It is asked which of 10 crystals of space group Cm has a minimum direct gap of 1.0 eV, within 0.1 eV. The minimum direct gap is calculated with LDA in VASP for one candidate at a time. The mean atomic mass of each candidate is already known and is listed in the table below.

| candidate | mean atomic mass (u) |
|---|---|
| In2IBr | 109.11 |
| Al2Cd3SiO8 | 39.09 |
| Sc2SiGeO7 | 27.51 |
| Sc2GeSnO7 | 35.75 |
| AlBN2 | 16.45 |
| In2Cd3SiO8 | 51.64 |
| AlGa4As5 | 68.05 |
| ScAlGa2O6 | 30.74 |
| Zn6Te3SeS2 | 76.51 |
| Ga2Cd3SiO8 | 45.20 |

Among crystals of space group Cm, earlier results indicate that the minimum direct gap is mostly smaller where the mean atomic mass is higher. The candidates are selected with this in mind. As the first candidate, Sc2SiGeO7 is taken. Its minimum direct gap comes out as 4.7 eV. This result is too high, so a crystal with a higher mean atomic mass is taken next: Zn6Te3SeS2, with a mean atomic mass of 76.51 u. It gives 1.0 eV. The target of 1.0 eV is met within the tolerance, and the search among the crystals ends here.